# GeBi2Te4 (single layer): adjusting biaxial strain in its plane to reach a chosen film height

Goal: find the biaxial strain in its plane at which the film height of GeBi2Te4 (single layer) reaches 10.7 Å, within 0.1 Å. We run PET-MAD-S 1.6 calculations in UPET. The only settings we can calculate are 0, +1.5, +3 and +6 %.

First run at 0 %: 11.4 Å. Since the first run already uses an extreme setting and its value is too high, the search can only move one way. +1.5 % is next and gives 11.2 Å. A straight line through the last two runs reaches the target at about +5.2 %. The nearest available setting is +6 %, and it gives 10.7 Å. That lies close enough to 10.7 Å, and the search ends after three runs.